This search went through 9 crystals of two elements to find one with a density of 7.7 g/cm³, within 0.1 g/cm³, with the density obtained for each candidate in turn from HSE06 calculations in VASP. The known mean atomic mass of each candidate is given below.

| candidate | structure | mean atomic mass (u) |
|---|---|---|
| HgTe | zinc blende | 164.1 |
| ZnTe | zinc blende | 96.5 |
| Cu2S | Pn-3m | 53.1 |
| CdTe | zinc blende | 120.0 |
| Li3Sb | Fm-3m | 35.6 |
| Zn3P2 | P4_2/nmc | 51.6 |
| SiGe | wurtzite | 50.4 |
| GeS2 | I-42d | 45.6 |
| BaO | NiAs type | 76.7 |

Previous results for crystals of two elements pointed to a higher density in those with a higher mean atomic mass, and this served as the guide for the search.

The first candidate was BaO, whose density came out at 6.2 g/cm³. Because the last result was too low, CdTe, with a higher mean atomic mass of 120.0 u, was calculated next and gave 5.6 g/cm³. CdTe did not follow the rule of thumb, and its result ended further from the target. The mean atomic mass therefore did not fully decide the outcome, and we carried on. Because the last result was too low, HgTe, with a higher mean atomic mass of 164.1 u, was calculated next and gave 7.7 g/cm³. This was the crystal in question, found after three runs.